**Which of the crystals of three elements has the required band gap**

The task is to find which of 10 crystals of three elements has a band gap of 1.69 eV, within 0.10 eV. The band gap is computed with PBE in VASP, one candidate at a time. Keep in mind that the geometries come from an earlier relaxation with PBEsol.

Each candidate's mean atomic mass is known beforehand and appears in the table below.

| candidate | structure | mean atomic mass (u) |
|---|---|---|
| ScGaN2 | P3m1 | 36 |
| CrIr3Si4 | R3 | 93 |
| BaSnO3 | R-3c | 61 |
| Fe2Ni3Pt3 | Pmmm | 109 |
| K5AgTe3 | P-62m | 76 |
| WSiO5 | I4mm | 42 |
| BaCrS2 | P4/nmm | 63 |
| YAlO3 | Imma | 33 |
| TiCoCu2 | P4mm | 58 |
| SiGe2Pb | P3m1 | 95 |

Earlier results for crystals of three elements show that those with a higher mean atomic mass mostly have a smaller band gap. We use this to guide the choice of the next candidate.

We start with TiCoCu2. It gives 0.00 eV. To bring the value up toward the target, we try a lower mean atomic mass. YAlO3, at 33 u, gives 4.43 eV. The last two results, joined by a straight line, indicate a mean atomic mass of about 48 u. The next candidate is therefore WSiO5, whose mean atomic mass of 42 u is closest, and the calculation gives 1.66 eV. This crystal falls within the tolerance of the target, so the search ends with it.